### The strain along [010] under uniaxial stress at which SiC (Imm2) attains a specified uniaxial stress

For SiC (Imm2), the question is which strain along [010] under uniaxial stress yields a uniaxial stress of -6.074 GPa, within 0.600 GPa. The answer is sought through PBE calculations performed with VASP. Only the settings -1.5, -0.75, +0.75 and +1.5 % are accessible to the calculations.

At +1.5 %, the initial calculation yields 5.808 GPa. At this stage the result is too high. It is known that more stretching needs more tensile stress. The search therefore moves to +0.75 %, where the value is 2.985 GPa.

On a linear estimate from the last two runs, about -1.66 % is required. The run at -1.5 %, closest to this, gives -5.820 GPa. With this result inside the tolerance, the search stops.

The complete record of runs, in the order in which they were made, is as follows.

| strain (%) | uniaxial stress (GPa) |
|---|---|
| 1.5 | 5.808 |
| 0.75 | 2.985 |
| -1.5 | -5.820 |